To answer at which pressure the volume per atom of ZrO (P-62m) reaches 12.607 Å³ within 0.050 Å³, runs with r2SCAN in VASP are carried out. Only the settings 0, 5, 10, 15 and 20 GPa were available for the runs.

A first run is made at 20 GPa and gives 11.888 Å³.

It is known that pressure lowers the volume per atom. With the present value too low, the next run therefore uses 10 GPa, which yields 12.336 Å³.

From a straight line through the last two points, about 4.0 GPa should reach the target. Running at the nearest setting, 5 GPa, gives 12.595 Å³.

Since this result is close enough to the target of 12.607 Å³, the search ends.